Finding the biaxial strain in the (0001) plane that gives LuY3O6 (R3) the right mean nearest-neighbour distance

To settle which biaxial strain in the (0001) plane yields a mean nearest-neighbour distance of 2.278 Å for LuY3O6 (R3), within 0.003 Å, a series of SevenNet-0 calculations was run in SevenNet 0.13.0. Runs are available at 0, +1.2, +2.4 and +3.6 % and at no other settings.

The search begins at +1.2 %, where the result is 2.242 Å. So far the result is too low. Physics offers a guide here: stretching a crystal usually moves its atoms apart. Following that hint, the next run uses +2.4 % and yields 2.258 Å. On a linear estimate, the target lies at about +3.9 %. The nearest setting that can be used is +3.6 %, and it gives 2.277 Å. This is within the tolerance of the target value, so no further runs are needed.